Using VASP 6.6.1 with PBEsol, I determine at which share of N replaced by C the lattice parameter a of Mg4VN4 (P-43m) is 4.782 Å, to within 0.001 Å. My calculations are restricted to the settings 0, 6.25, 12.5 and 25 %, so I cannot evaluate any value in between.

At 25 %, the first calculation yields 4.803 Å. The first run, at the extreme end of the available settings, gave a result that was too high, so only the settings on one side of it remain. I continue with 12.5 %, which gives 4.789 Å. From a straight line through the last two results, I expect the target near 6.3 %. At 6.25 %, the nearest setting I can use, the result is 4.782 Å. This is close enough to 4.782 Å, so no further run is needed.